Which of 10 crystals that contain palladium has a bulk modulus of 87.7 GPa, to within 5.0 GPa? To answer this, the bulk modulus is calculated candidate by candidate with PET-OMat-S, using UPET 0.3.1. The starting point is the formation energy of the candidates, taken from earlier calculations and given in the following table.

<table>
<tr><th>candidate</th><th>formation energy (eV/atom)</th></tr>
<tr><td>Pd3Pt2 (C2/m)</td><td>-0.04</td></tr>
<tr><td>FeNi3Pd3Pt (P-4m2)</td><td>-0.05</td></tr>
<tr><td>In2Ni3Pd3Sb2 (Pmm2)</td><td>-0.22</td></tr>
<tr><td>FeCoNi8PdPt (Pm)</td><td>-0.03</td></tr>
<tr><td>Ni3Pd2 (C2/m)</td><td>0.03</td></tr>
<tr><td>PdPtS2 (I4_122)</td><td>-0.42</td></tr>
<tr><td>Fe2CoNi3Pd2 (Pmm2)</td><td>-0.04</td></tr>
<tr><td>K4PdPtC4 (P-3m1)</td><td>-0.10</td></tr>
<tr><td>Mg2ZnPd (P4/mmm)</td><td>-0.43</td></tr>
<tr><td>V2Pd2Si3Ge (Pm)</td><td>-0.34</td></tr>
</table>

Among crystals that contain palladium, a higher formation energy has in earlier results mostly gone together with a higher bulk modulus. The search uses this to decide which candidate to try.

The first candidate is In2Ni3Pd3Sb2, for which the bulk modulus comes out as 115.2 GPa. This is too high, so the next candidate should have a lower formation energy. We choose PdPtS2, whose formation energy is -0.42 eV/atom, and obtain 102.2 GPa. Because the last result is too high, we move to Mg2ZnPd, whose formation energy of -0.43 eV/atom is lower. The calculation yields 64.7 GPa. The search ends here without a match. Judging from the results so far and the rule that guided the selection, the sought crystal should have a formation energy between -0.43 eV/atom and -0.42 eV/atom, yet none of the untried candidates falls within that interval. The closest result was that of PdPtS2, with 102.2 GPa.